To identify which of 8 crystals of space group I-4m2 has a minimum direct gap of 1.9 eV within 0.1 eV, we calculate the candidates one at a time with HSE06 in VASP. The calculations start from structures relaxed with PBE. The following table gives the mean atomic mass of each candidate, available before the search.

<table>
<tr><th>candidate</th><th>mean atomic mass (u)</th></tr>
<tr><td>ZnHg2Te2Se</td><td>133</td></tr>
<tr><td>YSc2InN4</td><td>44</td></tr>
<tr><td>In3Sb2P</td><td>103</td></tr>
<tr><td>Zn5TeS4</td><td>58</td></tr>
<tr><td>YAgSO</td><td>61</td></tr>
<tr><td>Ga3Sb2P</td><td>81</td></tr>
<tr><td>Cd5TeSe4</td><td>101</td></tr>
<tr><td>AlIn2N3</td><td>50</td></tr>
</table>

For crystals of space group I-4m2, earlier results link a higher mean atomic mass to a smaller minimum direct gap in most cases, which directs the search.

The search begins with In3Sb2P, which yields 0.2 eV. The value falls short of the target, and we choose YSc2InN4, whose mean atomic mass is lower at 44 u. It gives 1.9 eV. This crystal therefore matches the target of 1.9 eV, and the search stops after two runs.